# Crystals that contain arsenic screened for a target shear modulus

Target: shear modulus of 29 GPa, within 2 GPa, among 9 crystals that contain arsenic. Method PBEsol, program unnamed, one candidate per run. For reference, the volume per atom of each candidate, known from previous calculations, is tabulated here.

| candidate | volume per atom (Å³) |
|---|---|
| In5SbAs3P (R3m) | 28.853 |
| Ga6AsPN4 (P3m1) | 14.290 |
| AlGaIn4As6 (Cm) | 26.224 |
| Ga2BSbAs2 (P3m1) | 21.036 |
| In6SbAs3P2 (P3m1) | 28.238 |
| Zr2AsN (P4/mmm) | 16.054 |
| SrZnCdAs2 (P3m1) | 23.500 |
| RbLuAsI (R3m) | 32.871 |
| Al2CuAsTe2 (I-4m2) | 25.438 |

Among crystals that contain arsenic, earlier results indicate that a larger volume per atom mostly goes with a lower shear modulus. The choice of candidates was guided by this. In5SbAs3P is calculated first: 25 GPa. To raise the value, In6SbAs3P2 is calculated (volume per atom 28.238 Å³, smaller): 25 GPa. Since the result is too low, AlGaIn4As6 follows, its volume per atom being smaller at 26.224 Å³. It gives 30 GPa. This matches the target within the tolerance, and the search ends with this crystal.